A minimum direct gap of 0.430 eV, within 0.070 eV, is wanted from one of 10 crystals of space group Pmmm. Calculations with PBEsol in FLEUR test the candidates one after another. The geometries come from an earlier relaxation with PBE.

The table gives the known mean atomic mass of each candidate.

```
candidate   mean atomic mass (u)
SrMgHfTiO6                  43.4
SiGe2SnO8                   35.0
HfSn3O8                     55.2
Sc6AlInN8                   32.7
CsPbI2Cl                   125.9
Ge3SnO8                     38.7
BaSrHfTiO6                  54.7
SrHfTiPbO6                  61.7
CsCdI2Cl                   106.9
HfGe3O8                     43.7
```

Among crystals of space group Pmmm, those with a higher mean atomic mass mostly have a larger minimum direct gap, according to earlier results. The search follows this.

The first calculation, for Ge3SnO8, gives a minimum direct gap of 0.666 eV.

Since the value is too high, the next candidate has a lower mean atomic mass. That is Sc6AlInN8, with 32.7 u. Its result is 0.463 eV.

That matches the target of 0.430 eV. The search ends here.